At which biaxial strain in the (100) plane does the volume per atom of SiC (Pmm2) equal 10.76 Å³, within 0.03 Å³? PBEsol calculations in VASP are used to answer this. Runs are available at 0, +1.5, +3 and +4.5 % and at no intermediate or further settings.

Starting at +4.5 %, the calculated value is 11.18 Å³.

Because stretching a crystal usually gives it more volume, a value that is too high indicates which side to search. The next setting was +3 %, and the result was 11.01 Å³.

Continuing in the same direction to 0 % gives 10.52 Å³, as the previous step was too short.

A linear estimate from the last two results gives about +1.5 %. The closest setting that can be used is +1.5 %, and it gives 10.75 Å³.

This meets the target within the tolerance. The search stops here, with four runs made in total.

The table below records each of the runs described above in the sequence in which they were carried out.

| strain (%) | volume per atom (Å³) |
|---|---|
| 4.5 | 11.18 |
| 3 | 11.01 |
| 0 | 10.52 |
| 1.5 | 10.75 |